This section searches 10 crystals of space group Pmm2 for one with a band gap of 1.81 eV. A deviation of 0.07 eV is allowed. Each candidate is calculated separately with LDA in VASP 6.6.1.

Earlier calculations give the formation energy for every candidate. We collect them in the following table.

\begin{tabular}{lr}
\hline
candidate & formation energy (eV/atom) \\
\hline
BaSrZr2O6 & -3.6777 \\
CsTiSeS & -1.0646 \\
Ta3VSi4 & -0.3332 \\
La2ScTi & 0.2746 \\
YSc2InN4 & -1.6364 \\
HfTa3Si4 & -0.3558 \\
Al6Sb2As3P & -0.3444 \\
KLaTi2O6 & -3.4966 \\
BeCdTeSe & -0.4332 \\
LiInTeO & -1.0680 \\
\hline
\end{tabular}

We use a trend to guide the search. For crystals of space group Pmm2, earlier results link a higher formation energy to a smaller band gap in most cases. The first candidate is BeCdTeSe. Its band gap comes out as 1.01 eV. This is too low. The next choice is YSc2InN4, which has a lower formation energy of -1.6364 eV/atom. Its result is 0.61 eV. With YSc2InN4, the search moved in the wrong direction. This goes against the rule of thumb. Other things besides the formation energy must matter. The next step follows. Since the value is too low, the search moves to a lower formation energy. The next candidate is KLaTi2O6, with -3.4966 eV/atom. It gives 1.82 eV. The target of 1.81 eV is met within the tolerance. The search over crystals took three runs.